Target: a minimum direct gap of 1.547 eV, within 0.100 eV, among 11 films with (10-10) faces that contain nitrogen. Candidates are computed in turn with r2SCAN in the unnamed plane-wave code. Earlier calculations give the mean nearest-neighbour distance of each candidate:

| candidate | crystal structure | film | mean nearest-neighbour distance (Å) |
|---|---|---|---|
| GaIn5N6(10-10) | P31m | 10.4 Å | 2.046 |
| Sc2InN3(10-10) | P-3m1 | 11.2 Å | 2.126 |
| Al3GaIn2N6(10-10) | – | 9 Å, In at the surface | 1.928 |
| CdCN2(10-10) | R-3m | 6.1 Å | 1.451 |
| Mg3N2(10-10) | P6_3/mmc | 9.0 Å | 2.043 |
| AcN(10-10) | wurtzite | 3.7 Å | 2.407 |
| Al5GaN6(10-10) | P31m | 9.4 Å | 1.842 |
| ScGaN2(10-10) | R-3m | 3.6 Å | 1.962 |
| In6PN5(10-10) | P31m | 16.4 Å | 2.166 |
| InN(10-10) | wurtzite | 9.3 Å | 2.096 |
| AlN(10-10) | wurtzite | 10.8 Å | 1.834 |

Since a larger mean nearest-neighbour distance has mostly meant a smaller minimum direct gap for films with (10-10) faces that contain nitrogen in earlier results, the next candidate is picked by its mean nearest-neighbour distance.

1. The first candidate, Al5GaN6(10-10), gives 3.362 eV.
2. This is too high. The next candidate should have a larger mean nearest-neighbour distance. In6PN5(10-10), at 2.166 Å, gives 0.457 eV.
3. The linear estimate from the last two results is a mean nearest-neighbour distance of about 2.044 Å. The closest remaining candidate is Mg3N2(10-10), at 2.043 Å: 0.629 eV.
4. To go up, the next choice is Al3GaIn2N6(10-10), whose mean nearest-neighbour distance of 1.928 Å is smaller. It gives 1.493 eV.

This crystal fits the target, so the search stops here.